## Searching crystals that contain carbon for a chosen Debye temperature

Among 9 crystals that contain carbon, find one with a Debye temperature of 496.6 K to within 9.0 K. Each candidate needs its own PET-OMAD-S calculation in UPET 0.3.1. From earlier calculations we have the volume per atom of all candidates. The table lists them.

```
candidate           volume per atom (Å³)
SiSnC2 (P-4m2)                      12.9
Mg2HgC3N6 (C2/m)                    11.7
Sc3InC (Pm-3m)                      18.3
TiRuMo2C2 (Imm2)                    11.9
SiSn2C5 (R3m)                       12.2
HfNbC2 (P4/mmm)                     11.6
TiAl3C3 (P6_3/mmc)                  10.9
V4InC3 (P6_3/mmc)                   10.8
TiRuMo2CN (Imm2)                    11.8
```

Earlier results for crystals that contain carbon show a pattern. Those with a larger volume per atom mostly have a lower Debye temperature. This guides our choice.

1. First up is Mg2HgC3N6, with a result of 390.2 K.
2. That is too low. So we pick a crystal with a smaller volume per atom: V4InC3, whose volume per atom is 10.8 Å³. It gives 632.5 K.
3. The last two results, joined by a straight line, point to a volume per atom of roughly 11.3 Å³. Next: HfNbC2 (11.6 Å³), result 567.1 K.

No match, then. The volume per atom of the wanted crystal ought to lie between 11.6 Å³ and 11.7 Å³. That follows from the results and from the rule that guided the search. Yet none of the remaining candidates has a volume per atom in that range. The best result was for HfNbC2: 567.1 K.